Screening crystals that contain caesium for a target Debye temperature

We ask which of 11 crystals that contain caesium has a Debye temperature of 194.85 K, within 6.00 K, and calculate the Debye temperature one candidate at a time with PBEsol in Quantum ESPRESSO 7.5.

Earlier calculations give the volume per atom of each candidate, as the table lists.

<table>
<tr><th>candidate</th><th>structure</th><th>volume per atom (Å³)</th></tr>
<tr><td>CsCl</td><td>CsCl type</td><td>33.5</td></tr>
<tr><td>Cs2NaInF6</td><td>Fm-3m</td><td>17.4</td></tr>
<tr><td>CsClO3</td><td>R3m</td><td>19.4</td></tr>
<tr><td>CsKF2</td><td>P4/mmm</td><td>23.1</td></tr>
<tr><td>CsRbSnF6</td><td>P3m1</td><td>18.1</td></tr>
<tr><td>Cs2TaNbO6</td><td>Fm-3m</td><td>13.7</td></tr>
<tr><td>Cs2NaYCl6</td><td>Fm-3m</td><td>30.3</td></tr>
<tr><td>CsBr</td><td>rock salt</td><td>46.4</td></tr>
<tr><td>CsRbSnCl6</td><td>F-43m</td><td>29.7</td></tr>
<tr><td>CsAg2I3</td><td>Cmcm</td><td>38.4</td></tr>
<tr><td>Cs2HgTe2</td><td>Pbam</td><td>46.6</td></tr>
</table>

Among crystals that contain caesium, a larger volume per atom mostly goes with a lower Debye temperature, according to earlier results. The search uses this to pick the next candidate.

CsKF2 comes first and gives 216.00 K. Since the value lies above the target, we choose a larger volume per atom and calculate Cs2NaYCl6 (30.3 Å³), which gives 198.96 K. This crystal meets 194.85 K, and the search concludes.